Selection from crystals with the rock-salt structure by maximum zone-centre phonon frequency without LO shift

To identify which of 12 crystals with the rock-salt structure reaches a maximum zone-centre phonon frequency without LO shift of 182 cm⁻¹ within 10 cm⁻¹, the maximum zone-centre phonon frequency without LO shift is calculated candidate by candidate with PET-OMat-S as implemented in UPET 0.3.1.

Values of the mean nearest-neighbour distance are available from earlier calculations for all candidates and are collected in the table below.

| candidate | mean nearest-neighbour distance (Å) |
|---|---|
| YSe | 2.88 |
| ZrC | 2.35 |
| MnS | 2.49 |
| SnSb | 3.09 |
| YbO | 2.35 |
| LuS | 2.69 |
| TiC | 2.17 |
| CsCl | 3.54 |
| ZnO | 2.17 |
| LaS | 2.94 |
| ScBi | 3.02 |
| SrSe | 3.15 |

Among crystals with the rock-salt structure, a larger mean nearest-neighbour distance has been found in earlier results to go mostly with a lower maximum zone-centre phonon frequency without LO shift, and the selection was guided accordingly. The search is begun with CsCl, giving 87 cm⁻¹. This result is too low, so a crystal with a smaller mean nearest-neighbour distance is taken next: SrSe, with a mean nearest-neighbour distance of 3.15 Å. It gives 127 cm⁻¹. A linear estimate from the two most recent results suggests a mean nearest-neighbour distance of roughly 2.61 Å. The closest candidate left is LuS, at 2.69 Å, which yields 282 cm⁻¹. A straight line through the last two results places the target at a mean nearest-neighbour distance of about 2.99 Å. Of the remaining candidates, ScBi comes nearest (3.02 Å) and gives 176 cm⁻¹. The target of 182 cm⁻¹ is reached within the tolerance, and the search was completed after four runs with this crystal.